## Finding a crystal with a target minimum direct gap among crystals that contain aluminium

We want to find which of 13 crystals that contain aluminium has a minimum direct gap of 2.09 eV, within 0.08 eV. We calculate the minimum direct gap for one candidate at a time with PBEsol in VASP 6.6.1. The following table shows the mean nearest-neighbour distance of the candidates, which earlier calculations provide.

```json
[
  {"candidate": "Zr2AlAgO6 (Pmm2)", "mean nearest-neighbour distance (Å)": 1.984},
  {"candidate": "GaAl3As4 (Cm)", "mean nearest-neighbour distance (Å)": 2.457},
  {"candidate": "AlGaSbP (Pmm2)", "mean nearest-neighbour distance (Å)": 2.463},
  {"candidate": "ScAlCu2O4 (P-6m2)", "mean nearest-neighbour distance (Å)": 1.880},
  {"candidate": "AlGaAsP (Pmc2_1)", "mean nearest-neighbour distance (Å)": 2.382},
  {"candidate": "AlGaHgS4 (P2)", "mean nearest-neighbour distance (Å)": 2.310},
  {"candidate": "AlGa4InAs6 (P3m1)", "mean nearest-neighbour distance (Å)": 2.470},
  {"candidate": "YAlSe3 (R-3c)", "mean nearest-neighbour distance (Å)": 2.572},
  {"candidate": "VAlSe4 (I-4)", "mean nearest-neighbour distance (Å)": 2.301},
  {"candidate": "AlIn3P4 (P3m1)", "mean nearest-neighbour distance (Å)": 2.473},
  {"candidate": "La2AlGaO6 (R-3)", "mean nearest-neighbour distance (Å)": 2.014},
  {"candidate": "ScAlAsP (Cc)", "mean nearest-neighbour distance (Å)": 2.439},
  {"candidate": "ScAlB2N4 (Pm)", "mean nearest-neighbour distance (Å)": 1.653}
]
```

The choice follows a trend from earlier results. In crystals that contain aluminium, the minimum direct gap is mostly smaller when the mean nearest-neighbour distance is larger.

Our first calculation treats Zr2AlAgO6 and gives a minimum direct gap of 1.61 eV.

With the result below the target, we turn to a smaller mean nearest-neighbour distance. The candidate ScAlCu2O4 has a mean nearest-neighbour distance of 1.880 Å and gives 2.12 eV.

The result falls within the tolerance, so this is the crystal the search is after.